Here the search runs over 14 crystals of space group R3: the aim is a band gap of 2.8 eV, within 0.1 eV, and each candidate is calculated on its own with WC in SIESTA.

For each candidate, the volume per atom has already been calculated. Those values are as follows.

```
candidate,volume per atom (Å³)
ScGa2BiO6,11.512
GaBi3O6,14.733
ScGa3O6,10.325
Zn4CdSnO6,13.109
La5AlO9,15.597
ScAlGaInS6,19.666
Y3Au3Se4S2,25.419
HfZn2GeO6,10.606
Y2ScAlO6,12.030
ScIn3O6,12.666
ScAlGaBiO6,10.965
HfCd2SnO6,13.069
Al3GaSe6,20.872
ScGaIn2O6,11.851
```

Among crystals of space group R3, a larger volume per atom has usually gone together with a smaller band gap. That pattern steers the search. For ScGa3O6, the first crystal calculated, the band gap is 3.1 eV. That is too high, so the next candidate should have a larger volume per atom: ScGa2BiO6, with 11.512 Å³. It gives 2.8 eV. This crystal is the one the search set out to find.